Our target is a mean nearest-neighbour distance of 2.459 Å for GaAs (wurtzite), with a tolerance of 0.001 Å. The setting we vary is the strain along [0001] under uniaxial stress, and each run uses MS2 in GPAW. Runs are limited to 0, +1.2, +2.4 and +3.6 %, and no other setting can be chosen.

The search begins with a run at +3.6 %, which gives 2.469 Å.

The next run uses +1.2 %. It was chosen because the value so far is too high and because stretching a crystal usually moves its atoms apart. The result is 2.462 Å.

Fitting a straight line to the last two runs places the target at about +0.2 %. We take 0 %, the nearest available setting, which yields 2.459 Å.

The result is within the tolerance, which ends the search.